Worked exercise: setting the minimum direct gap of Li2O (antifluorite) through the thickness of a film with (110) faces

Task: find the thickness of a film with (110) faces that gave Li2O (antifluorite) a minimum direct gap of 3.80 eV, to within 0.01 eV. The calculations were done with PBE+D3(BJ) in SIESTA 5.4.2. Runs could be carried out only at 4.9, 8.2, 11.5 and 14.7 Å, so the search was restricted to these settings.

A first run was made at 14.7 Å. It gave 3.83 eV. With the first run at the end of the available range and its result too high, every remaining candidate lay on one side. We took 8.2 Å next and obtained 3.70 eV.

The results at 8.2 Å and 14.7 Å enclosed the target, so 11.5 Å was chosen next. This gave 3.80 eV. At 11.5 Å, the value of 3.80 eV met the target, and three runs had been needed in all.